The question here is which of 16 crystals of four elements has a formation energy of -1.3547 eV/atom, within 0.1000 eV/atom, with the formation energy calculated for one candidate at a time at the PBEsol level in VASP.

Previous calculations have established the mean nearest-neighbour distance for each candidate, and the table that follows gathers these results.

```
candidate     structure  mean nearest-neighbour distance (Å)
GaB3SbP3            R3m                                 2.08
Zr2Hf2CN3          P3m1                                 2.26
TiCo2RuSi8       P4/mmm                                 2.34
Ti2TaNbRu4       P4/mmm                                 2.68
TiAl2BiO6        P4/mmm                                 1.97
Sr2ZnMoO6          I4/m                                 2.06
AlGa2SbAs2           C2                                 2.49
CsLiNb2Se6          R32                                 2.62
Zr2NbCN2           Imm2                                 2.24
Hg3SnTeS3          Pmm2                                 2.74
Zr2HfTiO8          Immm                                 2.01
Ta2W2Si7Ge         Imm2                                 2.63
MgSn2PbTe4         Imma                                 3.08
ZnCdHg10Te12         P1                                 2.73
Rb2SnBr4Cl2      I4/mmm                                 2.80
ScAlGa2O6            R3                                 1.92
```

For crystals of four elements, earlier results show that the mean nearest-neighbour distance and the formation energy mostly rise together, with a larger mean nearest-neighbour distance usually coinciding with a higher formation energy, and the search made use of this. The first candidate is TiCo2RuSi8, whose formation energy comes out as -0.4417 eV/atom. Because the last value is too high, Sr2ZnMoO6 is chosen next for its smaller mean nearest-neighbour distance of 2.06 Å, yielding -2.4667 eV/atom. The linear estimate points to a mean nearest-neighbour distance of about 2.21 Å, and among the crystals still available Zr2NbCN2, at 2.24 Å, lies closest. It gives -1.4547 eV/atom. As this result meets the target within the tolerance, this crystal is the one being looked for, and the search was complete after three runs.